# Finding the strain along [111] under uniaxial stress that gives CsRbSnI6 (F-43m) a target volume per atom

Target: a volume per atom of 42.54 Å³ for CsRbSnI6 (F-43m), to within 0.03 Å³, by varying the strain along [111] under uniaxial stress. Calculations were done with PBEsol in VASP. The settings open to us are limited to 0, +0.75, +1.5 and +2.25 %.

The run at +2.25 % comes out at 42.94 Å³. The current value is too high. As stretching a crystal usually gives it more volume, +0.75 % is the sensible next step, and it gives 42.55 Å³. Close enough to 42.54 Å³, so the search is complete.